Among 12 crystals that contain zirconium, a crystal with a formation energy of -3.4905 eV/atom, within 0.0800 eV/atom, is sought. Calculations with LDA in CP2K are carried out for one candidate after another.

The following table lists the candidates together with their mean nearest-neighbour distance, taken from earlier calculations.

```
candidate,mean nearest-neighbour distance (Å)
Zr5P3C2 (R-3m),2.445
ZrAl2O5 (Cmcm),1.871
ZrTi2VSi4 (Pmm2),2.534
ZrMoPCl (Pmm2),2.501
ZrTiGe2O6 (I4mm),1.936
ZrTiSn2O6 (I4mm),1.993
ZrMoS4 (P-6m2),2.463
Zr2I3Br3 (Pm),2.738
ZrMo3N4 (Cmmm),2.135
ZrSi (Pnma),2.570
ZrNi3 (Cu3Au type),2.585
ZrTe (Pnma),2.843
```

In the earlier results for crystals that contain zirconium, the formation energy was mostly higher for crystals whose mean nearest-neighbour distance is larger. This trend guided the order in which candidates were examined. Zr2I3Br3 is calculated first. A formation energy of -1.5940 eV/atom is obtained. With the result too high, ZrMo3N4 is taken next, as its mean nearest-neighbour distance of 2.135 Å is smaller. It gives -0.9275 eV/atom. With ZrMo3N4, the search moves away from the target, contrary to the rule of thumb. The mean nearest-neighbour distance is therefore not decisive on its own. The search is continued. A crystal with a smaller mean nearest-neighbour distance is required, as the last value is too high. ZrAl2O5, whose mean nearest-neighbour distance is 1.871 Å, yields -3.4364 eV/atom. The target of -3.4905 eV/atom is matched within the tolerance by this crystal, and the search was closed after three runs.